The task is to find the biaxial strain in the (001) plane at which Ca3WO6 (P2_1/c) has a minimum direct gap of 3.394 eV, within 0.008 eV. Calculations with PBE, run in Quantum ESPRESSO, provide the answer. The available runs cover -0.8, 0, +0.8 and +1.6 % and nothing in between.

At +1.6 %, the first calculation yields 3.291 eV. The search began at one boundary of the settings, where the value proved too low. Moving to the only side left, it tries +0.8 % and finds 3.341 eV. The last two results, joined by a straight line, suggest about −0.05 %. At 0 %, the nearest setting on offer, the value is 3.393 eV. With the target reached within the tolerance, no further runs are needed. In total the search took three runs.